# Thickness of a film with (110) faces required for a target mean nearest-neighbour distance in BN (zinc blende)

The question is which thickness of a film with (110) faces brings the mean nearest-neighbour distance of BN (zinc blende) to 1.484 Å, with a tolerance of 0.003 Å. It is answered with PBE calculations in Quantum ESPRESSO. The available settings are limited to 5.1, 7.7, 10.3 and 12.8 Å.

At 7.7 Å, the first calculation gives 1.516 Å. Too high so far. To find out which way to go, a second run is made at 5.1 Å, with the result 1.485 Å. This is within the tolerance, and the search ends here.